### Searching crystals of space group P4mm for a given Fermi velocity

Task: among 8 crystals of space group P4mm, identify one whose Fermi velocity is 2.262 ×10⁵ m/s to within 0.050 ×10⁵ m/s. The Fermi velocity is obtained with r2SCAN+SOC calculations in the unnamed code, one crystal at a time. For reference, earlier calculations provide the mean nearest-neighbour distance of every candidate:

| candidate | mean nearest-neighbour distance (Å) |
|---|---|
| TiAgRuW | 2.67 |
| TiIrRuW | 2.57 |
| TiCuIrW | 2.61 |
| VIrRuGe | 2.59 |
| TiCuRuW | 2.59 |
| TiCuRhW | 2.61 |
| IrRuSiGe | 2.54 |
| TiCuPtW | 2.64 |

For crystals of space group P4mm, earlier results show the Fermi velocity is mostly lower where the mean nearest-neighbour distance is larger. That points the way. We begin with TiCuRuW, which gives 3.872 ×10⁵ m/s. The value is too high. Moving to a larger mean nearest-neighbour distance, TiCuPtW (2.64 Å) gives 2.230 ×10⁵ m/s. That matches the target within the tolerance, and the search is complete after two runs.